# Which of the crystals of two elements has the wanted longitudinal speed of sound

The question here is which of 12 crystals of two elements has a longitudinal speed of sound of 5.512 km/s, within 0.200 km/s. The longitudinal speed of sound is calculated with WC in SIESTA, one candidate at a time.

Each candidate's mean atomic mass is known in advance and appears in the table below.

| candidate | structure | mean atomic mass (u) |
|---|---|---|
| Si3Bi4 | P-43m | 131 |
| Pt3Ru | Cu3Au type | 172 |
| InN | rock salt | 64 |
| CdSe | rock salt | 96 |
| MoSi2 | P6_222 | 51 |
| Ti3Cu | Pm-3n | 52 |
| Zn2Ge | antifluorite | 68 |
| FeAu3 | Cu3Au type | 162 |
| BAs | zinc blende | 43 |
| NaGe2 | CdI2 type | 56 |
| AlP | zinc blende | 29 |
| GeSn | wurtzite | 96 |

The choice is guided by what earlier results show for crystals of two elements: where the mean atomic mass is higher, the longitudinal speed of sound is mostly lower. The search begins with NaGe2, and the result is 3.699 km/s. The value lies below the target. The next candidate, AlP, has a lower mean atomic mass of 29 u and yields 7.902 km/s. The last two results, joined by a straight line, suggest a mean atomic mass of about 44 u. Among those left, BAs (43 u) is closest. The result is 7.415 km/s. The result lies above the target, so the search moves to a higher mean atomic mass. Ti3Cu, at 52 u, gives 6.066 km/s. The search ends here without a match. Judging by the results so far and the rule that guided the search, the crystal we are looking for should have a mean atomic mass between 52 u and 56 u, but none of the candidates not yet computed falls in that range. The closest result came from Ti3Cu, at 6.066 km/s.